## Adjusting the pressure to set the mean nearest-neighbour distance of Sc2Hf2InN5 (R-3m)

The question here is at which pressure the mean nearest-neighbour distance of Sc2Hf2InN5 (R-3m) reaches 2.229 Å, within 0.004 Å. We answer it with r2SCAN calculations in VASP 6.6.1. For this question the available settings are 0, 3, 6 and 12 GPa. Intermediate values cannot be run.

The search begins at 0 GPa, with a result of 2.260 Å.

The result so far is too high, and pressure usually brings the atoms closer together. On that basis the search continues with 6 GPa, which returns 2.237 Å.

The last step went the right way but not far enough, so we go on to 12 GPa. It gives 2.218 Å.

Between the neighbouring settings 6 GPa and 12 GPa the result crosses the target of 2.229 Å, but neither run is within the tolerance. We therefore report the closer one, 6 GPa, with 2.237 Å. A straight line through the two results suggests the target lies at about 8.5 GPa.